KI (rock salt): share of K replaced by Rb required for a given Debye temperature

Task: find the share of K replaced by Rb that brings the Debye temperature of KI (rock salt) to 116.6 K (tolerance 0.8 K). Method: PET-OMAD-S, program: UPET 0.3.1. Runs can be carried out at 0, 25, 75 and 100 % and at no other setting.

First run: 0 %, result 123.5 K.

The first run, made at the end of the available range, gave too high a value. This leaves the settings on one side only. Of these, 25 % is next, and it yields 117.1 K.

The tolerance is met, so no further run is needed.